We're looking among 8 crystals of space group Cmc2_1 for one with a maximum zone-centre phonon frequency without LO shift of 353.9 cm⁻¹, give or take 20.0 cm⁻¹. Each candidate is calculated with LDA in CP2K 2026.2, one after the other.

Here's the mean atomic mass of each candidate, known before we start.

```
candidate  mean atomic mass (u)
Ti2N2O                       28
In2Te3                      122
Si2N2O                       20
In2S3                        65
GaInS3                       56
Si5Sn                        43
MoP2                         53
GaInSeS2                     66
```

So for crystals of space group Cmc2_1, the earlier results suggest a rule: when the mean atomic mass is higher, the maximum zone-centre phonon frequency without LO shift is mostly lower. We use that to pick candidates. The first candidate is GaInS3, which gives 390.1 cm⁻¹. The value is above the target, so we move to In2S3, with its higher mean atomic mass of 65 u. It gives 357.9 cm⁻¹. This is close enough to the target of 353.9 cm⁻¹, so the search can stop with this crystal.